**Choice of the biaxial strain in its plane for a wanted density of states near the Fermi level in CrSbS3 (single layer)**

The task is set for CrSbS3 (single layer). At which biaxial strain in its plane does its density of states near the Fermi level come to 0.44 states/eV per atom, within 0.01 states/eV per atom? Calculations with PBEsol in VASP 6.6.1 are used to answer this. No settings other than -2.4, -1.2, 0, +1.2 and +2.4 % can be used for the runs.

The first run is made at +1.2 %. It gives 0.49 states/eV per atom. This is too high. From one run, the direction is not known. So a second run is made at -1.2 %. It gives 0.40 states/eV per atom. The last two runs are joined by a straight line. It meets the target at about -0.1 %. At 0 %, the nearest setting, 0.44 states/eV per atom is found. The tolerance is met, so no further runs are needed.